I searched for the biaxial strain in the (001) plane at which the calculated mean nearest-neighbour distance of Ga3AlN4 (P-43m) equals 1.9432 Å within 0.0010 Å. All runs used PET-OMat-S in UPET. Only a fixed set of settings could be run, namely -2, -1, 0, +1 and +2 %.

The first run, at 0 %, gave 1.9305 Å.

It is known that stretching a crystal usually moves its atoms apart. Because the current value was too low, this pointed to +2 % as the next setting, and the run there gave 1.9437 Å.

Since this value lies within the tolerance, no further runs were needed, and the search took two runs in total.

Interpolating between the runs, exactly 1.9432 Å would be reached at about +1.92 %.